**Biaxial strain in the (0001) plane needed for a given band gap in WSeS (P-3m1)**

Calculations with PBE+D3(BJ), run in VASP, were used to find the biaxial strain in the (0001) plane that brings the band gap of WSeS (P-3m1) to 0.719 eV, allowing a deviation of 0.005 eV. Calculations for this entry are available only at -1.5, 0, +1.5 and +3 %.

The search begins at −1.5 %, where the result is 0.752 eV.
Too high at the extreme setting, so the next run moves inward. At +1.5 % the result is 0.717 eV.
This result lies within the tolerance, and the search ends.